In this section, the biaxial strain in the (100) plane was sought at which the density of Cu3PSe4 (Pmn2_1) reached 5.630 g/cm³ to within 0.006 g/cm³. The runs were made with PET-OMAD-S in UPET. Only the settings -1, -0.5, 0, +0.5 and +1 % were open to calculation.

Starting at 0 %, the calculation gave 5.599 g/cm³. So far the result had been too low. It is known that stretching a crystal usually lowers its density. The search therefore moved to -0.5 %, and this gave 5.629 g/cm³. It fell within the tolerance, so the search stopped at this point.